# Screening of crystals of four elements for a target minimum direct gap

A search is made among 13 crystals of four elements for a minimum direct gap of 2.84 eV, within 0.10 eV. One candidate at a time is calculated, with PBE in VASP 6.6.1.

Values of formation energy from earlier calculations are given for each candidate in the table below.

```
candidate,structure,formation energy (eV/atom)
Zr2SiGeO8,R3m,-2.74
LaScAl2O6,Imm2,-3.22
Zn3HgSe2S2,Cm,-0.57
Ba2LaNbO6,Amm2,-2.95
NaAuC2N2,R-3,-0.10
NaNbAl2O6,P4mm,-2.35
SrLi3AlTe4,P-43m,-0.80
Sr3ZnPtO6,R-3c,-2.03
SrSc4PbO8,Amm2,-3.04
Ba2TiPbO6,Amm2,-2.40
Al3Ga3AsP5,Pmm2,-0.50
YAlInN3,I4mm,-0.67
YAl4GaN6,Cm,-1.17
```

Earlier results for crystals of four elements show that those with a higher formation energy mostly have a smaller minimum direct gap. This was used to guide the choice.

First candidate: NaNbAl2O6. Result: 0.50 eV. The value lies below the target. A lower formation energy is therefore sought, and LaScAl2O6, at -3.22 eV/atom, gives 3.70 eV. Linear estimate: a formation energy of about -2.99 eV/atom. Nearest remaining candidate: Ba2LaNbO6, at -2.95 eV/atom. Result: 2.62 eV. The last two results, joined by a straight line, point to a formation energy of about -3.00 eV/atom. Nearest among those left is SrSc4PbO8 (-3.04 eV/atom), which gives 2.82 eV. This crystal meets the target. The search was completed in four runs.